GaAs (wurtzite), mean nearest-neighbour distance. Want 2.440 Å, within 0.004 Å. Will scan pressure. GFN1-xTB calculations in tblite. The available settings are 0, 1.5, 3, 4.5 and 6 GPa. Nothing in between can be run.

First calculation at 0 GPa gives 2.498 Å. The result is too high. From physics, pressure usually brings the atoms closer together. So the search goes to 1.5 GPa. It gives 2.476 Å. By a straight line through the last two points, the target lies at about 4.0 GPa. The run at 4.5 GPa, the closest setting available, gives 2.442 Å. The result is within the tolerance. The search is finished after three runs.